Sought is the biaxial strain in the (001) plane that brings the band gap of ZrHf2TiO8 (C2/m) to 2.50 eV, to within 0.01 eV, as calculated with PBE in VASP. Results can be obtained for -2.25, -1.5, -0.75 and 0 %, and for no other settings.

Starting at 0 %, the result is 2.46 eV.

Result of the first run: too low, at an extreme setting. That leaves the settings on one side only. Next: −0.75 %, which gives 2.50 eV. The search therefore ends here, after two runs, with a result close enough to 2.50 eV.